## The strain along [100] under uniaxial stress that gives SiGe3 (C2/m) a chosen mean nearest-neighbour distance

This entry records a search for the strain along [100] under uniaxial stress at which SiGe3 (C2/m) attains a mean nearest-neighbour distance of 2.4163 Å to within 0.0004 Å, using r2SCAN in VASP 6.6.1. For this question the available runs cover 0, +0.5, +1 and +1.5 % only.

At 0 %, the starting point, the calculation yields 2.4091 Å. Given that stretching a crystal usually moves its atoms apart, a result that is too low calls for a move toward +1 %. The run there gives 2.4161 Å. The result lies within the allowed deviation from the target, so the search ends after two runs.